# Band gap of crystals with the wurtzite structure: screening for a target value

Target: band gap of 3.214 eV, within 0.100 eV, among 10 crystals with the wurtzite structure. Method r2SCAN, program GPAW, one candidate per run. Prior to these calculations, all structures had been relaxed with PBE.

The mean atomic mass, already known, is listed for each candidate:

| candidate | mean atomic mass (u) |
|---|---|
| InSb | 118.3 |
| HgSe | 139.8 |
| FeSe | 67.4 |
| CdS | 72.2 |
| SnC | 65.4 |
| ZnS | 48.7 |
| CdSe | 95.7 |
| ZnSe | 72.2 |
| MgTe | 76.0 |
| BN | 12.4 |

For crystals with the wurtzite structure, a higher mean atomic mass has mostly been found together with a smaller band gap in earlier results. The next candidate was selected on this basis.

For SnC, taken first, the band gap is found to be 1.051 eV.

Too low. Next is BN, whose mean atomic mass is lower (12.4 u). Result: 5.758 eV.

Linear estimate: mean atomic mass about 41.0 u. The closest remaining candidate is ZnS, at 48.7 u. Result: 2.636 eV.

End of search, target 3.214 eV. The mean atomic mass of the wanted crystal is placed between 12.4 u and 48.7 u by the results so far and by the guiding rule. None of the remaining candidates has a mean atomic mass in this interval. Of the crystals computed, ZnS came closest, with 2.636 eV.